Finding the biaxial strain in the (0001) plane that gives ZnS (wurtzite) the wanted volume per atom

Our goal here: a volume per atom of 19.962 Å³ for ZnS (wurtzite), within 0.040 Å³, by choosing the right biaxial strain in the (0001) plane. All runs are done with r2SCAN in GPAW. You can pick from -1, 0, +1 and +2 %, and no other settings are possible for the runs.

Our starting point is +1 %, with a result of 19.705 Å³. It helps to remember that stretching a crystal usually gives it more volume. Our value is too low, so +2 % is the next setting on the right side, and it gives 19.982 Å³. This is within the tolerance of the target, so the search stops here. Between the runs, an interpolation puts exactly 19.962 Å³ at roughly +1.93 %.